Looking through crystals that contain sulfur for a given volume per atom

This entry searches 9 crystals that contain sulfur for one with a volume per atom of 24.01 Å³, allowing 0.20 Å³. I calculate candidates in turn with PBE, using VASP 6.6.1.

For all candidates the mean atomic mass is known in advance:

| candidate | structure | mean atomic mass (u) |
|---|---|---|
| GeBiS2Br | P4/mmm | 85.13 |
| ZnCd3Se3S | P4/mmm | 83.95 |
| Hf2SeS3 | P-4m2 | 88.69 |
| Y2GeS4 | R-3m | 54.10 |
| Bi3S | Fm-3m | 164.75 |
| Al3S4I | R-3m | 42.01 |
| Na5RuSO2 | P4/mmm | 31.12 |
| Mg3S2 | P6_3/mmc | 27.41 |
| BeS | P4_2/mbc | 20.54 |

Among crystals that contain sulfur, the mean atomic mass and the volume per atom have mostly risen together in earlier results: where the mean atomic mass is higher, the volume per atom is usually larger. The search uses this as a guide.

1. I start with Na5RuSO2, which gives 20.19 Å³.
2. The value falls short, so I move to Hf2SeS3, where the mean atomic mass is higher (88.69 u). It gives 23.92 Å³.

That matches the target of 24.01 Å³, and the search stops after two runs.